## Share of Pd replaced by Pt and the lattice parameter c of Pd2SiGe (Pmn2_1): locating a target value

Exercise: at which share of Pd replaced by Pt does the lattice parameter c of Pd2SiGe (Pmn2_1) reach 6.1564 Å, within 0.0090 Å? We answer this with calculations using PET-OMAD-S in UPET. A calculation is possible at 0, 37.5, 62.5, 75 and 100 %, but at no other setting.

The first setting is 75 %. The value there is 6.0111 Å. We are too low, but one run cannot show the way. The next run is at 100 %. It gives 5.9822 Å.

This is further from the target than before. So we go the other way, to 37.5 %. There we get 6.0623 Å. The value moved toward the target but did not reach it. So we continue to 0 %. It gives 6.1587 Å. The result lies within the tolerance. We are done after four runs.